Which of 9 crystals of space group Cm has a band gap of 0.81 eV, within 0.07 eV? We calculated the band gap with LDA in GPAW 26.7.0, one candidate at a time. The crystal structures had previously been relaxed with rev-vdW-DF2. The candidates and their previously known mean atomic mass are as follows.

| candidate | mean atomic mass (u) |
|---|---|
| CdPbTe2 | 144 |
| ReMoSe4 | 100 |
| Bi2Sb2TeSe3S2 | 109 |
| CdSnIBr3 | 100 |
| Sn3PbO4 | 78 |
| GeSb2Te3Se | 111 |
| GaBi2SbTe6 | 138 |
| Te3CS | 85 |
| ZnSnO2 | 54 |

For crystals of space group Cm, earlier results indicate that the band gap is mostly smaller where the mean atomic mass is higher. The search made use of this relation. The calculation for ReMoSe4, taken first, gives 0.00 eV. As the result falls short of the target, we turned to a crystal with a lower mean atomic mass, namely ZnSnO2 (54 u), which yields 1.64 eV. A straight line through the two most recent results meets the target at a mean atomic mass near 77 u. The nearest remaining candidate, Sn3PbO4 with 78 u, gives 1.29 eV. Since the result is too high, Te3CS, whose mean atomic mass is higher at 85 u, was calculated next, giving 0.00 eV. With the target set at 0.81 eV, the search did not yield a matching crystal. The rule applied throughout, together with the results obtained, constrains the mean atomic mass of the wanted crystal to lie between 78 u and 85 u. None of the candidates not yet examined falls in this window, and the best approximation remains Sn3PbO4, with 1.29 eV.